**Search for the strain along [001] under uniaxial stress at which Ca2Mg4Bi3As (Cm) reaches a target mean nearest-neighbour distance**

The target is a mean nearest-neighbour distance of 2.8843 Å for Ca2Mg4Bi3As (Cm), with an accepted deviation of 0.0020 Å. The required strain along [001] under uniaxial stress is found from a series of PBE calculations in VASP. Only the settings -2.4, -1.2, 0, +1.2 and +2.4 % are available for runs.

The first run is made at 0 % and gives 2.9016 Å. The value obtained so far is too high. Since stretching a crystal usually moves its atoms apart, the next run is made with -1.2 %, which gives 2.8907 Å. A linear estimate places the target at about -1.9 %. Since -2.4 % is the nearest setting available, the next run is made there, with a result of 2.8797 Å. The search ends without a match. Between -2.4 % and -1.2 %, which are neighbours among the available settings, the target of 2.8843 Å is crossed, yet both results fall outside the tolerance. -2.4 % comes closest, giving 2.8797 Å. Linear interpolation places the target at about -1.9 %.